Biaxial strain in the (0001) plane needed for a chosen volume per atom in VSnSe2S2 (P3m1)

For VSnSe2S2 (P3m1), we look for the biaxial strain in the (0001) plane that brings the volume per atom to 20.865 Å³, to within 0.030 Å³, using PBE+D3(BJ) calculations in GPAW 26.7.0. For this, the options are -1.6, -0.8, 0, +0.8 and +1.6 %, with nothing outside that list.

At 0 %, the first result is 21.049 Å³. So far the result is too high, and stretching a crystal usually gives it more volume. That points to -1.6 %, and the run there gives 20.674 Å³. By a linear estimate from the last two points, the target sits at about -0.79 %. The run at -0.8 %, the closest available, gives 20.879 Å³. That is within tolerance of the target, so the search stops here after three runs.